We look for a crystal with a formation energy of 0.3477 eV/atom, within 0.0400 eV/atom. There are 9 crystals that contain boron to choose from. Each candidate is calculated on its own, with rev-vdW-DF2 in Quantum ESPRESSO.

We already know the mean atomic mass of all candidates. The table gives it.

```
candidate	mean atomic mass (u)
B2SbN3 (Fmm2)	30.90
BTe (R-3m)	69.20
B2SbN3 (C2/m)	30.90
AlBAs2 (Pmma)	46.91
BP (P-6m2)	20.89
AlB2Sb3 (Cmcm)	68.98
AlB5PN5 (P3m1)	15.17
GaB3As2N2 (P3m1)	35.00
B3SbN4 (Pm)	26.28
```

We use a trend from earlier results. In crystals that contain boron, a higher mean atomic mass usually comes with a higher formation energy.

1. The first candidate is B2SbN3 (Fmm2). The calculation gives -0.1868 eV/atom.
2. The value is below the target. So the next crystal should have a higher mean atomic mass. AlBAs2 has 46.91 u, and it gives 0.3725 eV/atom.

This value is close enough to 0.3477 eV/atom. We have found our crystal.